ZnTe (P6_3mc): reaching a target band gap by varying the pressure

For ZnTe (P6_3mc), we look for the pressure that brings the band gap to 2.636 eV, allowing a tolerance of 0.020 eV. Each run is a TASK calculation in GPAW. All structures had first been relaxed with HSE06, and the calculations were then done on those structures. Only the following settings can be computed: 0, 1, 2 and 4 GPa.

The first run, at 0 GPa, gives 2.537 eV. Since the first run sat at an extreme setting and gave too low a value, only one direction is left to search. The next run used 2 GPa. It gave 2.732 eV. A straight line through the last two runs reaches the target at about 1.0 GPa. The nearest setting available is 1 GPa, which gives 2.638 eV. This value is close enough to the target, so the search is finished.